### Volume per atom across crystals that contain gallium: looking for a match

Target: a volume per atom of 23.25 Å³, within 0.70 Å³, among 10 crystals that contain gallium. Calculations are PET-OMat-S in UPET, one candidate per run.

The table below gives the mean atomic mass of each candidate, which I already had.

| candidate | structure | mean atomic mass (u) |
|---|---|---|
| Ga4AsN3 | P3m1 | 49.5 |
| Ga3SbTe5Se | Cm | 104.8 |
| GaIn3Sb3As | Cm | 106.8 |
| Ga2TeS2 | I4/mmm | 66.2 |
| AlGaO3 | Cm | 28.9 |
| Ga3InSb2N6 | P31m | 54.3 |
| Ga2CdS4 | I-4 | 54.3 |
| GaIn7Sb2As6 | Pm | 97.9 |
| Ga3Sb2P | P3m1 | 80.6 |
| Al3Ga2InAs6 | P3m1 | 65.4 |

From what I have seen before for crystals that contain gallium, the mean atomic mass and the volume per atom tend to rise together. I pick candidates on that basis. The first candidate is Al3Ga2InAs6, and its volume per atom comes out as 24.58 Å³. The result is above the target, so I picked Ga2CdS4, with a lower mean atomic mass of 54.3 u. Result: 23.61 Å³. This is within tolerance, so the search ends here after two runs.